For SrAl4 (I4/mmm), we seek the biaxial strain in the (110) plane that brings the volume per atom to 23.54 Å³, allowing a deviation of 0.07 Å³. The values come from SIESTA 5.4.2 calculations with PW91. Calculations are available at -1.5, 0, +1.5 and +3 % and at no other settings.

The search opens with a run at +1.5 %, which gives 23.02 Å³. The value so far is too low. Since stretching a crystal usually gives it more volume, the next setting is +3 %, which gives 23.51 Å³. This lies within the tolerance of the target, and the search ends after two runs.